Aim: find the share of Nb replaced by W at which NbC (rock salt) has a lattice parameter a of 4.442 Å, within 0.006 Å. The runs use PET-OMat-S in UPET. Worth bearing in mind that runs are limited to 0, 37.5, 50, 87.5 and 100 %.

First run at 87.5 %: 4.394 Å. That is too low, and one run does not show which way to go, so a second run is made at 50 %. It gives 4.439 Å. This meets the target of 4.442 Å to within the tolerance, and the search ends.